# Search over biaxial strain in the (001) plane for a target density in AlAs (zinc blende)

Using GPAW 26.7.0 with PBE+D3(BJ), we look for the biaxial strain in the (001) plane at which the density of AlAs (zinc blende) comes to 3.74 g/cm³, to within 0.01 g/cm³. Sampling is restricted to -1.5, -0.75, 0, +0.75 and +1.5 %, with nothing in between.

A first calculation at +1.5 % returns 3.66 g/cm³. It is known that stretching a crystal usually lowers its density. With the current value too low, that points to +0.75 %, and the run there gives 3.68 g/cm³. By a linear estimate, the target lies at about −1.50 %. Running at the nearest setting, −1.5 %, yields 3.77 g/cm³. Drawing a straight line through the last two points puts the target near −0.75 %, so −0.75 % comes next and gives 3.74 g/cm³. This falls within the tolerance, so the search for 3.74 g/cm³ ends with four runs.